**Finding the biaxial strain in the (001) plane at which Ba2ZrTe4 (I4/mmm) reaches the wanted volume per atom**

We want to know at which biaxial strain in the (001) plane the volume per atom of Ba2ZrTe4 (I4/mmm) comes to 38.3 Å³, give or take 0.1 Å³. The calculations were done with PET-OMat-S in UPET. I should say that runs are possible at -2.4, -1.6, -0.8 and 0 % and at nothing in between.

Starting at 0 %, the result was 39.5 Å³. Up to now the value is too high. It is known that stretching a crystal usually gives it more volume. Following that, the search moves on to -1.6 %, where the result is 38.7 Å³. Drawing a straight line through the last two results puts the target at roughly -2.40 %. The closest setting I could use was -2.4 %, and it gave 38.3 Å³. That meets the target within the tolerance, so there was no need to go further. In all, the search used three runs.